Which of 13 crystals of two elements has an elastic constant C11 of 121.4 GPa, within 20.0 GPa? The elastic constant C11 is determined for one candidate at a time with VASP 6.6.1 using LDA.

Previous calculations have established the volume per atom for each candidate, and the table that follows gathers these results.

| candidate | volume per atom (Å³) |
|---|---|
| Rb2Te (antifluorite) | 47.27 |
| MoS2 (P6_3/mmc) | 17.02 |
| SnSe (rock salt) | 25.72 |
| GaPt3 (Cu3Au type) | 14.50 |
| VO2 (rutile) | 9.33 |
| Al3W2 (I4/mmm) | 14.95 |
| NbP (I4_1md) | 15.36 |
| SiGe (wurtzite) | 21.07 |
| ScSb (rock salt) | 23.80 |
| ZnAu (CsCl type) | 14.92 |
| BP (zinc blende) | 11.38 |
| HfC (rock salt) | 12.00 |
| IrO2 (Pa-3) | 9.50 |

Earlier results for crystals of two elements point to a common trend: where the volume per atom is larger, the elastic constant C11 is mostly lower. This relation guided the choice of candidates.

HfC is taken as the first candidate and yields 580.6 GPa. The value lies above the target, which points to a candidate whose volume per atom is larger. For Rb2Te, with 47.27 Å³, the result is 23.3 GPa. The value lies below the target, which points to a candidate whose volume per atom is smaller. For SnSe, with 25.72 Å³, the result is 156.4 GPa. Taken together, the results obtained so far and the rule that guided the search place the desired crystal at a volume per atom between 25.72 Å³ and 47.27 Å³, yet none of the untried candidates falls within that window. The closest value came from SnSe, at 156.4 GPa.